## Selecting one of the crystals of two elements by its longitudinal speed of sound

The aim of this search is a longitudinal speed of sound of 6.4 km/s within 0.2 km/s among 10 crystals of two elements. The longitudinal speed of sound of each candidate was calculated individually with r2SCAN+SOC in VASP 6.6.1. For reference, the candidates and their volume per atom, known from earlier calculations, are:

| candidate | volume per atom (Å³) |
|---|---|
| TlCl (rock salt) | 33.067 |
| AlF3 (ReO3 type) | 11.591 |
| InSb (wurtzite) | 35.261 |
| TaAs (I4_1md) | 17.413 |
| TaP (I4_1md) | 15.766 |
| InN (rock salt) | 12.669 |
| ScIn3 (Cu3Au type) | 22.711 |
| Ge3As4 (P-43m) | 23.315 |
| InAs (wurtzite) | 28.470 |
| ScN (rock salt) | 11.448 |

To choose among the candidates, I relied on earlier results for crystals of two elements: in these, the longitudinal speed of sound is mostly lower where the volume per atom is larger.

The first candidate is AlF3, whose longitudinal speed of sound comes out as 9.2 km/s.

Because this is too high, I picked ScIn3 next, with a larger volume per atom (22.711 Å³). The calculation yields 3.7 km/s.

A linear estimate from the last two points gives a volume per atom of about 17.252 Å³, so I chose TaAs, whose volume per atom of 17.413 Å³ is the nearest among the remaining candidates. This gives 5.1 km/s.

The last two results, joined by a straight line, point to a volume per atom of about 12.493 Å³. Among those left, InN is closest, at 12.669 Å³. It yields 6.3 km/s.

This crystal is therefore the one I was looking for.